Among 14 crystals that contain sodium, we look for one whose effective electron mass is 0.12 mₑ, to within 0.01 mₑ. Each candidate is calculated in turn with PBEsol, using GPAW 26.7.0.

The table below lists the minimum direct gap of each candidate, as known from earlier calculations.

```
candidate	structure	minimum direct gap (eV)
Cs2NaBr3	P-3m1	3.995
Na3Ag3I2O2	P-4m2	1.457
NaTlO2	R-3m	0.788
Na5InSe2S2	P2_1	1.692
NaYSn2O6	P4/mmm	2.376
Cs2NaI3	P-3m1	3.585
Na6LiAuS4	C2/m	2.749
NaH	rock salt	4.527
Na3YF6	Fm-3m	5.264
NaCaHfNbO6	F-43m	2.506
NaScHfTiO6	F-43m	1.149
NaF	rock salt	6.188
Na3AlGeSe	Ima2	0.689
Na6BiSbO8	P2	1.404
```

In earlier results for crystals that contain sodium, the crystals whose minimum direct gap is larger mostly have an effective electron mass that is larger. This trend guides the choice.

For Na6LiAuS4, the first candidate, the calculation gives an effective electron mass of 0.42 mₑ. Too high. Following the rule of thumb, we choose Na3AlGeSe, whose minimum direct gap of 0.689 eV is smaller, and find 0.12 mₑ. This crystal satisfies the search, which ends here after two runs.